Using Quantum ESPRESSO with PBE+D3(BJ), we calculate the Fermi velocity of 15 crystals that contain gold one at a time until one comes within 0.400 ×10⁵ m/s of 2.364 ×10⁵ m/s.

The mean nearest-neighbour distance of every candidate is already known from earlier calculations. The table below collects these values.

| candidate | structure | mean nearest-neighbour distance (Å) |
|---|---|---|
| InAuAsCl | P3m1 | 2.61 |
| AuHg | NiAs type | 2.80 |
| AlAuO2 | P4/mmm | 2.02 |
| Zn3Au | Cu3Au type | 2.75 |
| GaAuO2 | P4mm | 2.07 |
| AuSn | NiAs type | 2.84 |
| AuO2 | fluorite | 2.24 |
| AuSbSe2 | P4mm | 2.64 |
| AuBiPF | P3m1 | 2.41 |
| In2Au | antifluorite | 2.85 |
| AuAsPF | P3m1 | 2.31 |
| Al2Au | antifluorite | 2.59 |
| AuSbPF | P3m1 | 2.39 |
| AlAuSeO | R3m | 2.30 |
| InAuAsI | P3m1 | 2.72 |

Among crystals that contain gold, earlier results indicate that the mean nearest-neighbour distance and the Fermi velocity tend to rise together. This is used to guide the choice.

First up is AuSn, which gives 11.386 ×10⁵ m/s.

Since the result is above the target, the next candidate should have a smaller mean nearest-neighbour distance. We pick AuO2 (2.24 Å), which gives 3.225 ×10⁵ m/s.

Too high, so a smaller mean nearest-neighbour distance is called for. The next choice is GaAuO2, at 2.07 Å, and it yields 2.215 ×10⁵ m/s.

That makes it the crystal the search was after, and it ends after three runs.